The question is which of 16 crystals of two elements has a maximum zone-centre phonon frequency without LO shift of 156.7 cm⁻¹, within 30.0 cm⁻¹. It is answered by calculating the maximum zone-centre phonon frequency without LO shift of the candidates one by one, with HSE06 in the unnamed plane-wave code. The mean nearest-neighbour distance of each candidate is known from earlier calculations and is listed in the following table.

```
candidate    structure  mean nearest-neighbour distance (Å)
NbS          NiAs type                               2.5057
CoS          NiAs type                               2.3041
PdPt3           I4/mmm                               2.7498
Ta3Pd            Pm-3n                               2.6578
Au7Sn            Fm-3m                               2.9527
Cu2Mo           P6/mmm                               2.4614
Si3N4           P6_3/m                               1.7303
NiMo              Pmma                               2.5652
SiGe       zinc blende                               2.4038
InP           wurtzite                               2.5533
PtRu2             Immm                               2.6145
Au5Sn              R32                               2.9340
SiC                R3m                               1.8818
Zr2Ni           I4/mcm                               2.7112
MoN           P6_3/mmc                               2.1376
Ta2Ru           I4/mmm                               2.7529
```

Earlier results for crystals of two elements show that those with a larger mean nearest-neighbour distance mostly have a lower maximum zone-centre phonon frequency without LO shift. This is used to guide the choice of the next candidate.

The first candidate is NiMo, for which a maximum zone-centre phonon frequency without LO shift of 253.4 cm⁻¹ is obtained. The result lies above the target. For this reason Zr2Ni is taken next, as its mean nearest-neighbour distance is larger (2.7112 Å). A value of 205.5 cm⁻¹ is obtained. The next candidate is chosen with a straight line through the last two results, which meets the target at a mean nearest-neighbour distance of about 2.8599 Å. This is closest to Au5Sn (2.9340 Å), which gives 130.5 cm⁻¹. With this crystal the target is reached, so no further candidates need to be calculated.